This search concerns GaInAs2 (P-4m2) and its in-plane stress. The target is 1.17 GPa, with a tolerance of 0.10 GPa. The setting to vary is the biaxial strain in the (001) plane, and the runs use PBE in GPAW. Calculations are available only at -1.5, -0.75, +0.75 and +1.5 %.

A first calculation at -0.75 % yields -0.65 GPa.

The current value is too low. From physics, more stretching needs more tensile stress. The search therefore moves to +1.5 %. This run gives 1.19 GPa.

That meets the target of 1.17 GPa. No further runs are needed.